A crystal with a given band gap among crystals of space group P1

Among 10 crystals of space group P1, one with a band gap of 1.1 eV (tolerance 0.1 eV) is sought. Each candidate is calculated in turn with r2SCAN in VASP. Each candidate's mean atomic mass is known beforehand and given below.

```json
[
  {"candidate": "Ga2AsP", "mean atomic mass (u)": 61.3},
  {"candidate": "SiGe", "mean atomic mass (u)": 50.4},
  {"candidate": "WS2", "mean atomic mass (u)": 82.7},
  {"candidate": "PbSe2", "mean atomic mass (u)": 121.7},
  {"candidate": "PbS", "mean atomic mass (u)": 119.6},
  {"candidate": "H3F2", "mean atomic mass (u)": 8.2},
  {"candidate": "In2BiP", "mean atomic mass (u)": 117.4},
  {"candidate": "CdS", "mean atomic mass (u)": 72.2},
  {"candidate": "Cs7Pb7BiBr24", "mean atomic mass (u)": 115.6},
  {"candidate": "Ga3AlN4", "mean atomic mass (u)": 36.5}
]
```

Guide: for crystals of space group P1, earlier results show a smaller band gap mostly where the mean atomic mass is higher.

First: Ga2AsP, giving 1.5 eV. Above the target, so a higher mean atomic mass is needed: CdS, at 72.2 u, gives 1.6 eV. The result for CdS moved away from the target, against the rule of thumb, so mean atomic mass is not all that counts. The search continues. To come down, the search turns to a higher mean atomic mass: WS2 (mean atomic mass 82.7 u) yields 1.1 eV. This is the crystal sought. The search took three runs.